The task is to pick out, from 8 crystals of space group P31m that contain sulfur, a crystal whose elastic constant C11 is 78 GPa within 1 GPa. Each candidate is calculated in turn with PET-OMat-S, using UPET 0.3.1.

Here is the formation energy of each candidate, as known from earlier calculations:

```
candidate,formation energy (eV/atom)
Zn3Hg3TeSe3S2,-0.3946
Mg3Zn3TeSe3S2,-0.9535
Cd5HgSeS5,-0.5578
Zn6Te3SeS2,-0.5701
ZnCd5SeS5,-0.6597
Zn3Cd3TeSe3S2,-0.6207
MgCd5SeS5,-0.7643
Hg3SeS2,-0.1427
```

What helps here is that, for crystals of space group P31m that contain sulfur, earlier results show a higher formation energy mostly going with a lower elastic constant C11. I picked candidates on that basis.

The first calculation, for Cd5HgSeS5, gave 74 GPa. The result lies below the target. The next candidate was MgCd5SeS5, with a lower formation energy of -0.7643 eV/atom, and it gave 76 GPa. The value is too low, so the next choice was Mg3Zn3TeSe3S2, whose formation energy is lower at -0.9535 eV/atom. It came out at 78 GPa. Since that is close enough to 78 GPa, this crystal is the one the search was meant to find, and the search ends after three runs.